We want to find the thickness of a hydrogen-capped film with (001) faces at which Si (diamond) has a minimum direct gap of 2.5 eV, give or take 0.1 eV. The runs use PBE in GPAW. You can choose from 4.1, 6.8, 9.6 and 12.3 Å. Other settings cannot be run.

At 6.8 Å, the first calculation comes out at 1.7 eV. This is too low. To find out which way the value moves, we make a second run at 12.3 Å and get 1.1 eV.

Since the value moved away from the target, we switch direction and calculate at 4.1 Å, which gives 2.5 eV. This meets the target within the tolerance. The search took three runs in total.